Among 11 crystals of space group Amm2 that contain arsenic, we seek one whose minimum optical phonon frequency is 56.42 cm⁻¹ within 2.00 cm⁻¹, calculating candidates one by one with PBE in VASP. For each candidate the mean nearest-neighbour distance has been computed before, and the results are set out here.

```
candidate    mean nearest-neighbour distance (Å)
Ga4SbAsP2                                   2.45
In4SbAsP2                                   2.64
Al4Sb3As                                    2.60
Al4SbAs3                                    2.51
Al4As3P                                     2.44
Al2Ga2AsP3                                  2.39
Ga3InSb2As2                                 2.59
Al4AsP3                                     2.40
Ga4AsP3                                     2.39
Ga3AlAs4                                    2.48
Al4SbAsP2                                   2.45
```

The choice is guided by earlier results for crystals of space group Amm2 that contain arsenic, in which the minimum optical phonon frequency is mostly lower where the mean nearest-neighbour distance is larger.

First in line is Al4AsP3, with a calculated minimum optical phonon frequency of 86.91 cm⁻¹. The value lies above the target, and Ga3InSb2As2, whose mean nearest-neighbour distance of 2.59 Å is larger, is tried next. The result is 35.40 cm⁻¹. On a linear estimate from the last two results, the target corresponds to a mean nearest-neighbour distance of roughly 2.51 Å. The closest remaining candidate is Al4SbAs3, at 2.51 Å, which yields 56.38 cm⁻¹. The result agrees with the target of 56.42 cm⁻¹ to within the tolerance, so this crystal is the one required.